### A crystal with a target ionisation energy among films that contain selenium

To find which of 10 films that contain selenium reaches an ionisation energy of 6.3 eV (within 0.1 eV), I ran LDA in VASP on one candidate after another. The structures were relaxed beforehand with PBEsol, not with the method used for these values. From earlier calculations I already had the band gap of each candidate:

```
candidate         crystal structure                     film  band gap (eV)
ScBSe3(100)                   I-4m2                    3.6 Å            0.4
Ca3Mo3Se4O8(001)                  –   8 Å, Se at the surface            0.9
Bi2SeO2(101)                 I4/mmm                    3.7 Å            1.7
Si3SeO5(110)                      –  11 Å, Se at the surface            2.4
ZrSeO(001)                    P2_13                   11.6 Å            1.4
Ga2HgSe2(010)                  C2/m                    9.3 Å            0.7
GeSe(11-20)                     R3m                   21.5 Å            0.4
Zn2SeS(11-20)                  P3m1                    3.9 Å            2.9
AlAgSeS(010)                     Cc                   12.2 Å            1.6
AgAuSe2(010)                      –   8 Å, Ag at the surface            0.2
```

In earlier results for films that contain selenium, the ones with a larger band gap mostly had a higher ionisation energy, which is what I used here.

For ZrSeO(001), my first candidate, the ionisation energy is 4.7 eV. To bring the value up, Zn2SeS(11-20) is chosen for its larger band gap (2.9 eV). Result: 6.3 eV. This is the one, and the search ends here.